The target is a density of 7.31 g/cm³ for ReMo3Te4S4 (Pm), to within 0.02 g/cm³. The setting varied is pressure, and each run uses rev-vdW-DF2 in VASP. Calculations are available only at the following settings: 0, 0.5, 1 and 2 GPa.

At 2 GPa, the starting point, the result is 7.54 g/cm³. The value so far is too high. Since pressure raises the density, the next setting is 1 GPa, on the side this points to. It gives 7.41 g/cm³. On a straight line through the previous two results the target falls at about 0.23 GPa. Running at 0 GPa, the nearest setting, gives 7.25 g/cm³. A straight line through the last two runs reaches the target at about 0.37 GPa. The nearest available setting is 0.5 GPa, which gives 7.34 g/cm³. No setting meets the target. Neighbouring settings 0 GPa and 0.5 GPa give results on either side of 7.31 g/cm³, both outside the tolerance. Of the two, 0.5 GPa comes closest with 7.34 g/cm³, and a linear interpolation places the target at about 0.33 GPa.